## Finding the biaxial strain in the (001) plane at which ZrTi5N6 (C2/m) reaches a target density

For ZrTi5N6 (C2/m), which biaxial strain in the (001) plane brings the density to 5.847 g/cm³? We accept a result within 0.010 g/cm³. Calculations are done with SevenNet-l3i5, using SevenNet 0.13.0. The available settings are -2, -1, 0, +1 and +2 %. No other values can be run.

The search begins at 0 %, where the value is 5.712 g/cm³. We try −1 % next, because the value is too low and stretching a crystal usually lowers its density. The run gives 5.776 g/cm³.

The linear estimate from the last two runs is about −2.1 %. We take −2 %, the closest available setting. The result is 5.843 g/cm³. Close enough. The search stops after three runs.